## Locating the biaxial strain in the (0001) plane at which ZnCoO2 (P3m1) reaches a target volume per atom

Search over biaxial strain in the (0001) plane for ZnCoO2 (P3m1). Goal: volume per atom 11.35 Å³ ± 0.02 Å³. Each run uses PBEsol in VASP. The available settings are limited to -2.4, -1.2, 0, +1.2 and +2.4 %.

Starting at 0 %, the calculation gives 11.49 Å³.

The value is too high. Since stretching a crystal usually gives it more volume, the next setting is −2.4 %, which gives 11.21 Å³.

A straight line through the last two runs reaches the target at about −1.2 %. The nearest available setting, −1.2 %, gives 11.36 Å³.

The result lies within tolerance. Total: three runs.